Target: change in volume per atom of 4.33 % ± 0.20 % among 9 chlorine-doped crystals that contain fluorine. Candidates are calculated one by one with PBEsol in Quantum ESPRESSO.

Earlier calculations give the distance to the site's neighbours of each candidate:

<table>
<tr><th>candidate</th><th>crystal structure</th><th>defect</th><th>mean distance to neighbours (Å)</th></tr>
<tr><td>Rb2SiF6</td><td>Fm-3m</td><td>Cl-doped, cell of 36 atoms</td><td>2.2550</td></tr>
<tr><td>KBe2BO3F2</td><td>R32</td><td>Cl-doped, cell of 36 atoms</td><td>2.0372</td></tr>
<tr><td>Al2GaF9</td><td>Cmmm</td><td>Cl-doped, cell of 24 atoms</td><td>2.1825</td></tr>
<tr><td>RbF</td><td>rock salt</td><td>Cl-doped, cell of 32 atoms</td><td>3.0303</td></tr>
<tr><td>PbBrF</td><td>P4/nmm</td><td>Cl-doped, cell of 24 atoms</td><td>3.3687</td></tr>
<tr><td>K9Te3H2F</td><td>P-3m1</td><td>Cl-doped, cell of 30 atoms</td><td>3.5873</td></tr>
<tr><td>LiF</td><td>wurtzite</td><td>Cl-doped, cell of 36 atoms</td><td>2.2540</td></tr>
<tr><td>PbF2</td><td>fluorite</td><td>Cl-doped, cell of 24 atoms</td><td>2.7374</td></tr>
<tr><td>BaBrF</td><td>P4/nmm</td><td>Cl-doped, cell of 24 atoms</td><td>3.3506</td></tr>
</table>

The choice of candidates follows a trend seen earlier for chlorine-doped crystals that contain fluorine. Those with a larger distance to the site's neighbours mostly have a smaller change in volume per atom. The first candidate is Cl-doped Rb2SiF6. Its change in volume per atom comes out as 3.41 %. To bring the value up, Cl-doped KBe2BO3F2 is chosen for its smaller distance to the site's neighbours (2.0372 Å). Result: 5.03 %. Drawing a straight line through the last two results gives about 2.1313 Å for the distance to the site's neighbours. Of those left, Cl-doped Al2GaF9 (2.1825 Å) is nearest: 4.47 %. This crystal is the one that was looked for, and the search ends.